Our aim is a crystal with an effective electron mass of 0.074 mₑ, within 0.010 mₑ, among 9 crystals that contain gallium. We calculate candidates one after the other with LDA in GPAW 26.7.0. Before these calculations, r2SCAN relaxes all crystal structures.

The candidates and their band gaps, known from earlier calculations, appear in the table.

```
candidate	band gap (eV)
Ga4As3P (Amm2)	0.6
YAl2GaO6 (R3)	4.1
Ga3AsP2 (Imm2)	1.2
GaAl3N4 (Cm)	3.6
Al2Ga2SbAs2P (Ama2)	0.6
Ga3AlN4 (P3m1)	2.4
YAl2GaN4 (Pm)	2.1
AlGa2As3 (Cm)	0.6
YGaO3 (Pnma)	3.9
```

For crystals that contain gallium, earlier results show that the effective electron mass mostly rises with the band gap, with a larger band gap giving a larger effective electron mass. This steers the search.

1. We start with AlGa2As3, which gives 0.043 mₑ.
2. We are below the target and move to a larger band gap: Ga3AsP2, at 1.2 eV, yields 0.075 mₑ.

This crystal is the one the search looks for, so it ends here.